# Search among point defects in crystals that contain mercury for a prescribed maximum gap near the Fermi level

The search concerns which of 10 point defects in crystals that contain mercury has a maximum gap near the Fermi level of 0.626 eV to within 0.010 eV. Candidates are evaluated one by one using PBE+D3(BJ) in VASP.

The change in volume per atom of each candidate, as known from earlier calculations, is listed in the following table.

```
candidate  crystal structure                                                               defect  change in volume (%)
Hg2SiO4                 Fddd                                           Sb-doped, cell of 28 atoms                  2.86
HgO                     Pnma                                            F-doped, cell of 32 atoms                 -1.33
Hg3SeS2                   C2                                            P-doped, cell of 24 atoms                 -1.66
CdHgBr4                P-4m2  S-doped, +0.75% biaxial strain in the (001) plane, cell of 24 atoms                 -1.97
Hg3AsSe4I             P6_3mc                                           Sb-doped, cell of 36 atoms                  0.32
HgIBr                  P-4m2                                                             12.5% Te                 -0.13
Hg3TeS2                   C2                                           Se-doped, cell of 24 atoms                  0.70
CdHgI4                 P-4m2                                                             12.5% Te                 -2.18
HgS                   P3_221                                            N-doped, cell of 24 atoms                 -1.20
CdHgI2Br2              P-4m2                                           Se-doped, cell of 24 atoms                 -1.83
```

Earlier results for point defects in crystals that contain mercury show that a larger change in volume per atom mostly goes with a smaller maximum gap near the Fermi level, and this trend is used to guide the choice of candidates. The first candidate, HgIBr with 12.5% Te, yields a maximum gap near the Fermi level of 0.416 eV. A smaller change in volume per atom is sought next because the value is too low, and F-doped HgO, with a change in volume per atom of -1.33 %, gives 0.622 eV. This crystal is therefore the one sought, and the search was ended after two runs.